GeTe (R3m): band gap against biaxial strain in the (0001) plane

We look for the biaxial strain in the (0001) plane at which GeTe (R3m) has a band gap of 0.63 eV. A deviation of up to 0.01 eV is accepted. Each run is an rSCAN calculation with GPAW. The list of possible settings is fixed: -0.75, 0, +0.75 and +1.5 %. Runs at other settings are not possible.

We start at +1.5 %. The result is 0.68 eV. Run one sat at the edge of the available settings. The value it gave was too high. So the search can only move one way from here. Next up is 0 %, which gives 0.58 eV. The last two runs suggest, by a straight line, a setting of about +0.75 %. The closest we can use is +0.75 %. It gives 0.63 eV. This matches 0.63 eV within the tolerance. No further runs are needed.